Question: what biaxial strain in the (0001) plane gives Si5Ge3 (P3m1) a density of 3.61 g/cm³, within 0.01 g/cm³? Runs at several settings with PBE in GPAW 26.7.0 answer it. The available settings are -3, -2, -1 and 0 %. Runs at other values are not possible.

At 0 % the result is 3.43 g/cm³. Current value: too low. Because stretching a crystal usually lowers its density, the search moves toward -2 %. Result: 3.55 g/cm³. The linear estimate from the last two runs is about -3.0 %. The nearest setting that can be used is -3 %. It gives 3.61 g/cm³. That is close enough to the target 3.61 g/cm³, and the search ends after three runs.